Which of the 10 films that contain tin reaches a band gap of 2.031 eV, within 0.050 eV, follows from calculations with PBE in VASP, run for one candidate at a time.

The following table gives the mean nearest-neighbour distance of each candidate from earlier calculations.

| candidate | crystal structure | film | mean nearest-neighbour distance (Å) |
|---|---|---|---|
| Zr3Sn2O10(100) | – | 9 Å, Sn at the surface | 2.091 |
| MgNi2Sn(110) | Heusler | 6.6 Å | 2.593 |
| Ag3Sn(001) | Pmmn | 15.8 Å | 2.953 |
| NiPtSn2(010) | Pnnm | 14.2 Å | 2.634 |
| CdSn2Te3(10-10) | P-3m1 | 15.5 Å | 2.997 |
| InAuSn(11-20) | P3m1 | 3.7 Å | 2.746 |
| SnCO4(100) | I-4 | 9.7 Å | 1.505 |
| PdPtSn2(010) | – | 8 Å, Pt at the surface | 2.674 |
| Mg2Sn2SbAs3(11-20) | – | 9 Å, Sb at the surface | 2.617 |
| MgSnO2(100) | P4/nmm | 9.3 Å | 2.059 |

In earlier results for films that contain tin, the band gap is mostly smaller when the mean nearest-neighbour distance is larger. The candidates are chosen with this in mind.

Starting with Mg2Sn2SbAs3(11-20), the search obtains 0.430 eV. Too low. A candidate with a smaller mean nearest-neighbour distance follows, namely SnCO4(100) at 1.505 Å, and yields 2.015 eV. With this match, the search concludes after two runs.